The question is which of 13 crystals that contain germanium has a formation energy of -0.48 eV/atom, within 0.10 eV/atom. We calculate the formation energy one candidate at a time with LDA in VASP. Here is the volume per atom of each candidate, taken from earlier calculations:

```
candidate             volume per atom (Å³)
Si7Ge3SnC5 (Cm)                       14.1
Si14GePb (P-42m)                      20.8
Ge3Sn (P6_3mc)                        25.4
SiGePb6O2 (P4/mmm)                    23.2
HfGeSn2O8 (P-1)                       11.3
NiPtGe2 (Pmn2_1)                      14.6
Ge7C (R3)                             17.8
Ti2SiGe (Pmmm)                        14.5
Hf3Ge3N8 (Pm)                         13.8
SiGeN2O (Cc)                          12.7
Cd2Ge (antifluorite)                  22.0
ZrGe2SnO6 (P4/mmm)                    13.0
SiGeSn2O8 (I-4)                        9.8
```

Among crystals that contain germanium, those with a larger volume per atom mostly have a higher formation energy as well, judging by earlier results. That shapes which candidate we try.

Starting with Hf3Ge3N8, we get a formation energy of -0.99 eV/atom.

We fell short, so the next pick has a larger volume per atom. That is Ge7C, with 17.8 Å³, giving 0.36 eV/atom.

The straight line through the two most recent results hits the target at about 15.3 Å³ in volume per atom. Nearest remaining is NiPtGe2, at 14.6 Å³, giving -0.43 eV/atom.

So this is the one, and the search ends here.